Finding a suitable minimum direct gap among crystals of three elements

We ask which of 13 crystals of three elements has a minimum direct gap of 0.96 eV, within 0.20 eV. The minimum direct gap is calculated with PBEsol in the unnamed code, one candidate at a time.

The volume per atom of every candidate is already known from earlier calculations and is collected below.

```
candidate,structure,volume per atom (Å³)
Ti3N2O3,Cmcm,11.28
CaSeO4,Cmcm,13.88
HfSiSe4,I4_1/amd,24.07
ScAuO2,R-3m,13.54
Li3PO4,Pnma,9.83
Mg2SiO4,P-3m1,10.48
CsCdF3,cubic perovskite,17.76
MgNiO3,R-3,9.31
BaZrSe3,Pnma,26.41
AgAu3O2,R-3m,17.26
Al2In3P5,R3m,23.34
Al6As5P,Cm,22.42
PbIF,P4/nmm,26.36
```

Earlier results give a useful pointer here: among crystals of three elements, those with a larger volume per atom tend, in most cases, to have a smaller minimum direct gap. Starting with Li3PO4, we obtain a minimum direct gap of 5.85 eV. Being above the target, this result leads us to BaZrSe3, which has a larger volume per atom of 26.41 Å³. The calculation returns 0.36 eV. Fitting a straight line to the last two results places the target at a volume per atom of about 24.60 Å³. Among those left, HfSiSe4 with 24.07 Å³ comes closest, and the calculation returns 0.90 eV. That crystal meets the target within the tolerance, so the search concludes here, having taken three runs.